### Screening crystals of two elements for a target density

This search covers 11 crystals of two elements. The target is a density of 18.2 g/cm³, within 0.6 g/cm³. PW91 calculations in Quantum ESPRESSO 7.5 are run for one candidate at a time.

The known mean atomic mass of each candidate is given in the following table.

```
candidate,structure,mean atomic mass (u)
SiO2,P6_222,20
BaSi2,P6/mmm,64
PtGe,P2_13,134
InP,zinc blende,73
ScP,rock salt,38
TaB2,P6/mmm,68
BAs,NiAs type,43
CaSn3,Cu3Au type,99
CdTe,wurtzite,120
AuPt,CsCl type,196
Li3Ga2,R-3m,32
```

For crystals of two elements, earlier results link the mean atomic mass and the density. Where the mean atomic mass is higher, the density is mostly higher. This guides the selection.

1. The calculation for SiO2 comes first. It yields 2.4 g/cm³.
2. Too low, so we move to a higher mean atomic mass. The candidate is AuPt, at 196 u. The calculation yields 19.4 g/cm³.
3. The result exceeds the target. So we choose PtGe, whose mean atomic mass is lower at 134 u. Its result is 13.2 g/cm³.

The search does not find the wanted crystal. Its mean atomic mass is expected between 134 u and 196 u, according to the results and the guiding rule. No untried candidate has a mean atomic mass in that interval. The best result so far belongs to AuPt, with 19.4 g/cm³. This conclusion rests on three runs in total.